We searched 13 crystals that contain phosphorus for a crystal whose volume per atom equals 33.855 Å³ to within 0.500 Å³, calculating one candidate at a time with PET-MAD-S 1.6 in UPET. The following table gives the mean atomic mass of each candidate, which was available beforehand.

```
candidate    structure  mean atomic mass (u)
NaSnP           P6_3mc                 57.56
Al2Ga2Sb3P        Amm2                 73.71
ScP2            P6/mmm                 35.63
NaMgP           P6_3mc                 26.09
Co2Ni2As3P        Pmm2                 61.37
Zr2As3PS12          Pm                 45.72
Al2Ga2P3N           C2                 37.54
Li8PH2N            I-4                  8.54
Ca3PI3           Pm-3m                 75.99
In2PN              R3m                 68.66
Al5Ga2As5P2        R3m                 50.78
Al3GaSbAs2P       Amm2                 56.66
AlGa5P2N4         P3m1                 41.13
```

Earlier results for crystals that contain phosphorus showed that those with a higher mean atomic mass mostly had a larger volume per atom. This guided the choice of candidates.

1. A first calculation for Al2Ga2Sb3P yielded a volume per atom of 26.837 Å³.
2. The value was below the target. A crystal with a higher mean atomic mass, Ca3PI3 at 75.99 u, was calculated next and yielded 33.637 Å³.

This crystal met the requirement, and the search ended after two runs.